The question was which of 15 crystals that contain oxygen had a density of 10.2 g/cm³, within 0.2 g/cm³. The density was calculated with SCAN+rVV10 in VASP, one candidate at a time.

The table below lists the mean atomic mass of the candidates, which was known before the search began.

```
candidate,structure,mean atomic mass (u)
LiScO2,I4_1/amd,20.97
ZrTiO4,I-4m2,33.85
HfPbO4,I4_1md,74.95
SrCaSn2O6,P4/mmm,46.11
TaO2,P4_2/mnm,70.98
SrPbO2,Pmc2_1,81.70
ZnO,CsCl type,40.69
ScTaSn2O6,Fm-3m,55.93
SrMnSO6,P312,30.07
CuO,P4_2/mmc,39.77
YVO4,I4_1/amd,33.97
Al2CO,R-3m,20.49
NiO,rock salt,37.35
SrTiO3,cubic perovskite,36.70
La2AlInO6,R-3,51.56
```

In choosing among the candidates, use was made of earlier results for crystals that contain oxygen: those with a higher mean atomic mass had mostly shown a higher density.

1. A first calculation, for ZnO, gave a density of 7.4 g/cm³.
2. The value lay below the target. The next candidate therefore had a higher mean atomic mass: TaO2, with 70.98 u, which gave 10.1 g/cm³.

The crystal examined last was accordingly the one being looked for.